## Searching among crystals that contain rhodium for a given volume per atom

This search runs through 12 crystals that contain rhodium to find a volume per atom of 12.683 Å³, allowing 0.300 Å³. Calculations with SevenNet-l3i5 in SevenNet 0.13.0 are done for one crystal at a time.

The mean atomic mass of each candidate is already known and is listed below.

| candidate | structure | mean atomic mass (u) |
|---|---|---|
| MnRh2O4 | spinel | 46.4 |
| Al3NiRhRu | P4mm | 57.3 |
| V3Rh5 | Amm2 | 83.4 |
| Sc6RhTe2 | P-62m | 69.8 |
| RhRu2 | P-3m1 | 101.7 |
| Cs4PtRhF12 | P-3m1 | 58.8 |
| AlCu2Rh | P4/mmm | 64.2 |
| RhRu5 | P-3m1 | 101.4 |
| YRh | CsCl type | 95.9 |
| Rh2Ru3 | C2/m | 101.8 |
| Al4CoNi2Rh | Pmmm | 48.4 |
| YNiRh4 | Cmmm | 93.2 |

The choice is guided by earlier results for crystals that contain rhodium. In these, a higher mean atomic mass mostly accompanies a larger volume per atom.

V3Rh5 is calculated first and gives a volume per atom of 13.872 Å³. The value lies above the target. Next comes Sc6RhTe2, which has a lower mean atomic mass, namely 69.8 u, and gives 22.216 Å³. Sc6RhTe2 does not follow the expected trend, since its result lies further from the target. The mean atomic mass is not the only influence. The search is continued. To bring the value down, a candidate with a lower mean atomic mass is taken: MnRh2O4, at 46.4 u. The result is 11.997 Å³. A straight line through the last two results puts the target at a mean atomic mass of about 48.0 u. Of the remaining candidates, Al4CoNi2Rh is nearest, with 48.4 u. It gives 12.519 Å³. The result matches the target of 12.683 Å³ within the tolerance. This crystal is the one looked for.